Which of 12 crystals of space group P4/mmm that contain silver has a Young's modulus of 114.06 GPa, within 6.00 GPa? The Young's modulus is determined for one candidate at a time with MACE using MACE-MPA-0. Earlier calculations provide the volume per atom for every candidate, as summarised below.

| candidate | volume per atom (Å³) |
|---|---|
| Cd2AgH3O | 13.317 |
| Co2AgMo | 13.501 |
| In5Ag | 25.266 |
| Mn2NiAg | 14.575 |
| Cu5Ag | 13.077 |
| Mg2AgAu | 18.169 |
| Mg2AgPt | 17.203 |
| AlAg | 16.763 |
| NiAgPt2 | 14.964 |
| CaLa2CdAg4 | 25.683 |
| Al2CoAg | 13.801 |
| LaHf2AgO6 | 13.867 |

Since earlier results for crystals of space group P4/mmm that contain silver show that those with a larger volume per atom mostly have a lower Young's modulus, the volume per atom of each candidate offered a guide to where its Young's modulus would lie. Beginning with Cd2AgH3O, one obtains a Young's modulus of 46.12 GPa. Since the target is undershot, the next candidate is Cu5Ag, whose volume per atom is smaller at 13.077 Å³, and it returns 111.04 GPa. As this result meets the target within the tolerance, this crystal is the one being looked for, and the search was complete after two runs.